A target formation energy among crystals that contain boron

Target: a formation energy of −0.398 eV/atom, within 0.070 eV/atom, among 13 crystals that contain boron. Each candidate is calculated with r2SCAN+rVV10 in VASP, one after the other.

Earlier calculations give the volume per atom of each candidate, listed below.

```
candidate,structure,volume per atom (Å³)
GaB2N3,C2/m,10.4
ScBN2,R3m,10.0
B3PN2,Cmcm,11.2
BN,zinc blende,5.9
AgB,P6_3/mmc,12.7
In3B3P2N4,P3m1,12.8
AlBN2,R3m,8.2
Ga5BN6,P-62m,12.4
InBSbAs,R3m,21.5
B3P2N,Cmcm,13.5
B4P3N,Imm2,14.6
InBN2,P-62m,12.2
InB2Sb3,Fmm2,25.9
```

In crystals that contain boron, the formation energy is mostly higher when the volume per atom is larger, as earlier results show. The search uses this trend to pick candidates.

1. For AlBN2, the first candidate, the result is −1.194 eV/atom.
2. With the value too low, B3P2N follows, with a larger volume per atom of 13.5 Å³. It yields −0.373 eV/atom.

This crystal is the one that was looked for, and the search ends after two runs.